One at a time, 11 crystals that contain bismuth are calculated with PET-OMAD-S in UPET 0.3.1 until one gives a Debye temperature of 227.26 K within 10.00 K.

Previously calculated values of the volume per atom for all candidates are collected in the table that follows.

```
candidate            volume per atom (Å³)
CdSnBiSb (R3m)                       35.6
YScNi2Bi2 (P-4m2)                    20.7
BiVO4 (P4/nbm)                       12.5
ScAl2BiN4 (R-3m)                     10.9
Ti2TaBi (P4/mmm)                     18.6
TaNbBi2 (Cm)                         22.4
Li4Mg4BiAs3 (P-43m)                  20.9
Bi3Sb2Te5 (R-3m)                     31.1
LiBi6Se8 (R-3)                       26.9
K5Ca2Bi3 (I4/mmm)                    40.1
InBi (P4/mmm)                        28.4
```

Among crystals that contain bismuth, a larger volume per atom has mostly gone with a lower Debye temperature in earlier results. The choice of candidates follows this trend. We begin with Bi3Sb2Te5, obtaining 131.86 K. A smaller volume per atom is needed, and LiBi6Se8 (26.9 Å³) is calculated next, returning 143.96 K. Next is TaNbBi2, whose volume per atom of 22.4 Å³ is smaller. Its result is 216.39 K. A straight line through the last two results puts the target at a volume per atom of about 21.7 Å³. Closest among those left is Li4Mg4BiAs3 (20.9 Å³), which gives 337.82 K. The search concluded without a match. Based on the results obtained and the rule guiding the selection, the desired crystal should have a volume per atom between 20.9 Å³ and 22.4 Å³, yet none of the remaining untried candidates falls within this range. The closest computed value, 216.39 K, was found for TaNbBi2.